For NaYGe2O6 (P4/mmm), which pressure brings the volume per atom to 10.475 Å³? We accept a result within 0.040 Å³. Calculations are done with PET-OMat-S, using UPET. Only 0, 4, 8 and 16 GPa can be used as settings.

The search begins at 0 GPa, where the value is 10.732 Å³. The current result is too high. We know that pressure lowers the volume per atom. So we move to 4 GPa. The result there is 10.499 Å³. The result lies within the tolerance, so the search is over.